Calculations with PBEsol in VASP 6.6.1 were run on one candidate at a time to find which of 9 crystals that contain sulfur had a density of 4.660 g/cm³, within 0.200 g/cm³.

Each candidate is listed below with its mean atomic mass, which was known before the search.

| candidate | mean atomic mass (u) |
|---|---|
| V3GeS8 (Immm) | 40.2 |
| Cd2Hg2TeSe2S (Pm) | 118.0 |
| GeS2 (I4/mcm) | 45.6 |
| Tl3AsSe2S (Cm) | 125.4 |
| Sn6Te3Se2S (C2/m) | 107.1 |
| Zn2SeS (C2/m) | 60.4 |
| Mg4Cu4Se3S5 (R3m) | 46.8 |
| FeCu6GeS8 (F-43m) | 47.9 |
| AgAuS (Fddd) | 112.3 |

Earlier results for crystals that contain sulfur showed that those with a higher mean atomic mass mostly had a higher density. This guided the choice of candidates.

Starting with GeS2, the result was 4.082 g/cm³. To bring the value up toward the target, Zn2SeS was taken next for its higher mean atomic mass of 60.4 u. The result was 5.869 g/cm³. A straight line through the last two results gave about 50.4 u for the mean atomic mass at the target. The candidate left closest to this was FeCu6GeS8, at 47.9 u, and it gave 4.620 g/cm³. This crystal was within the tolerance of the target, and the search ended after three runs.